For Zn2PdPt (Pmmm), a mean nearest-neighbour distance of 2.6630 Å is targeted, with a tolerance of 0.0020 Å. The biaxial strain in the (001) plane is varied, and each setting is calculated with PET-OMAD-S in UPET. Only the settings -2, -1, 0, +1 and +2 % are accessible in the calculations.

Starting at 0 %, the calculation returns 2.6388 Å.

It is known that stretching a crystal usually moves its atoms apart. With the current value too low, this fixes the side on which the next setting lies. The run at +1 % gave 2.6513 Å.

A straight line through the last two runs reaches the target at about +1.9 %. The nearest available setting is +2 %, which gives 2.6641 Å.

The result meets the target of 2.6630 Å within the tolerance. No further run is needed, and the search ends after three runs.